The task is to find which of 10 films that contain antimony has a minimum direct gap of 0.930 eV, within 0.050 eV. The minimum direct gap is calculated for one candidate at a time, with PBEsol in the unnamed plane-wave code. For reference, the table lists the mean nearest-neighbour distance of each candidate, taken from earlier calculations.

```
candidate             crystal structure                    film  mean nearest-neighbour distance (Å)
Ga4SbAsP2(11-20)                    R3m                   4.0 Å                                 2.36
MgSb2O6(100)                   P4_2/mnm                   4.7 Å                                 1.94
GaInSbAs(11-20)                     R3m                   8.6 Å                                 2.56
AlInSbP(11-20)                      R3m                   8.4 Å                                 2.50
In6SbAs2P3(10-10)                  P31m                   6.4 Å                                 2.56
InCdSbS(11-20)                      R3m                   6.6 Å                                 2.58
Al3In3SbAs3P2(10-10)               P31m                  18.6 Å                                 2.47
Al3InSb3As(11-20)                   R3m                  13.0 Å                                 2.58
La2SbTe3(100)                    P4/nmm                   8.8 Å                                 3.09
Ga2SbAs(11-20)                        –  8 Å, As at the surface                                 2.49
```

Earlier results for films that contain antimony show that those with a larger mean nearest-neighbour distance mostly have a smaller minimum direct gap, and we use this to guide the choice of the next candidate.

We start with GaInSbAs(11-20) and obtain a minimum direct gap of 0.807 eV. The result is too low, so we pick Ga2SbAs(11-20), which has a smaller mean nearest-neighbour distance of 2.49 Å. Its calculation gives 0.925 eV. The search is thus finished after two runs, since this crystal is the one we set out to find.